**A screen of crystals of space group Cmcm by band gap**

The question here is which of 13 crystals of space group Cmcm reaches a band gap of 3.100 eV, give or take 0.200 eV. We calculated the band gap one candidate at a time, using PBEsol in VASP.

Earlier calculations give us the formation energy of each candidate, listed in the following table.

```
candidate  formation energy (eV/atom)
Pb3Te2S                        -0.384
NbP                            -0.868
La3NbO7                        -3.415
PbTe                           -0.333
Ni3SiGe                        -0.424
CsLuCdS3                       -1.425
K2CrO4                         -2.057
ScZnPt                         -0.929
LaAlO3                         -3.372
Li4GeO4                        -2.065
CuAgO                          -0.255
ScGe                           -0.904
TaB                            -0.866
```

Previous results for crystals of space group Cmcm suggest that the formation energy and the band gap tend to move in opposite directions: a higher formation energy mostly means a smaller band gap. We let this guide our choice. We started with Pb3Te2S, which gives 0.235 eV. Since this is too low, the next candidate should have a lower formation energy. We chose Li4GeO4 (-2.065 eV/atom) and got 4.218 eV. From a straight line through the last two results, the target lies at a formation energy of about -1.593 eV/atom. The nearest candidate left is CsLuCdS3, with -1.425 eV/atom, giving 2.629 eV. This is lower than we want, so we went to K2CrO4, whose formation energy of -2.057 eV/atom is lower. We get 3.073 eV. That is close enough, so this is the one.